**Mean nearest-neighbour distance of Ga2In2As3P (C2) as a function of share of As replaced by Sb**

The question is which share of As replaced by Sb brings the mean nearest-neighbour distance of Ga2In2As3P (C2) to 2.544 Å, with a tolerance of 0.004 Å. It is answered with PBE calculations in VASP. Only the following settings can be computed: 0, 33.3, 66.7 and 100 %.

At 0 %, the first calculation gives 2.487 Å. Starting from an extreme setting gave a value that is too low. That leaves settings on one side only, and the next run, with 66.7 %, gives 2.543 Å. The value falls inside the tolerance, which ends the search.